The strain along [100] under uniaxial stress required for YSc2In2N5 (Imm2) to have a transverse strain of 0.14 %, within a tolerance of 0.03 %, is found through a series of SevenNet-l3i5 calculations in SevenNet. Calculations are available only at the settings -1, -0.5, +0.5 and +1 %.

The search begins at −1 %, where the result is 0.26 %. The value obtained so far is too high. Since a crystal that is stretched in one direction usually shrinks across it, the next run uses +0.5 %, which gives −0.13 %. The last two runs, joined by a straight line, point to roughly −0.54 %. At −0.5 %, the closest setting that can be used, the result is 0.13 %. This value lies within the tolerance of the target, so the search stops here.